Among 13 films with (110) faces, one with an electron affinity within 0.070 eV of 4.091 eV is sought. Calculations are performed with HSEsol in VASP for a single candidate at a time. The calculations were performed on structures that had been relaxed with r2SCAN beforehand. Earlier calculations provide the band gap for every candidate, as given in the following table.

```
candidate        crystal structure    film  band gap (eV)
AlAs(110)              zinc blende   4.0 Å          2.680
BiVO4(110)                I4_1/amd   5.2 Å          4.692
Hf2InPt2Sb(110)              I-42d   4.5 Å          0.285
InAgSe2(110)                 I-42d   6.4 Å          2.233
ZnSnSb2(110)                 I-42d   6.7 Å          0.251
InCuSe2(110)                 I-42d   6.1 Å          1.558
Ta2O5(110)                    C2/c   9.1 Å          4.412
PbO2(110)                   rutile  10.6 Å          0.646
CuI(110)               zinc blende  19.0 Å          2.727
Ga2GeS(110)                  I-42d  15.8 Å          1.518
HfSi2C3(110)                Cmc2_1   9.9 Å          1.407
GaCuS2(110)                  I-42d   7.5 Å          2.626
MgSiAs2(110)                 I-42d   6.3 Å          0.968
```

For films with (110) faces, earlier results indicate that the electron affinity is mostly smaller where the band gap is larger. This trend is used to choose the next candidate. The first calculation, for PbO2(110), gives 7.450 eV. As the result exceeds the target, the next candidate should have a larger band gap. BiVO4(110), at 4.692 eV, is chosen and yields 4.155 eV. For BiVO4(110) the result is 4.155 eV, sufficiently close to 4.091 eV, and the search concludes after two runs.